### Selecting from crystals of space group P4_2/mmc by density

Using PBEsol in SIESTA 5.4.2, the density is calculated for candidates from 13 crystals of space group P4_2/mmc in turn until one lies within 0.3 g/cm³ of 5.5 g/cm³. For each candidate, the mean atomic mass is available in advance:

```
candidate	mean atomic mass (u)
NiS	45.4
LiO	11.5
NiO	37.3
NiSe	68.8
SnS	75.4
PdO	61.2
CuO	39.8
BaTiSnPbO6	60.7
NaO	19.5
PbS	119.6
TlAuPd2	153.5
CoO	37.5
PtS	113.6
```

To steer the search, the trend from earlier results for crystals of space group P4_2/mmc is used. Where the mean atomic mass is higher, the density is mostly higher as well.

The search starts with PtS, which gives 10.3 g/cm³.

To bring the value down, BaTiSnPbO6 is calculated next, with a lower mean atomic mass of 60.7 u. It yields 7.6 g/cm³.

On a linear estimate, the target corresponds to a mean atomic mass of about 19.6 u. Among the candidates not yet tried, NaO is closest with 19.5 u. Its result is 2.0 g/cm³.

Joining the two most recent results by a straight line indicates a mean atomic mass of about 45.2 u. Among those left, NiS (45.4 u) lies nearest and gives 4.9 g/cm³.

The search ends without a match. Judging from the results so far and the rule guiding the search, the wanted crystal should have a mean atomic mass between 45.4 u and 60.7 u, but none of the remaining candidates falls in that range. The closest result was that of NiS, at 4.9 g/cm³.